Using UPET with PET-OMAD-S, we determined which biaxial strain in the (100) plane brings the volume per atom of Ni3PdSi3Ge (Pm) to 12.967 Å³, allowing a deviation of 0.020 Å³. Runs are available at -1, 0, +1 and +2 % and at no other settings.

The first run, at 0 %, gives 12.857 Å³. Given that stretching a crystal usually gives it more volume, and that the value found so far is too low, the search continues at +2 %. The result there is 13.084 Å³. The last two values, joined by a straight line, point to about +1.0 %. Since +1 % is the closest available setting, it was used next and gives 12.969 Å³. This lies within the tolerance, and the search ends here.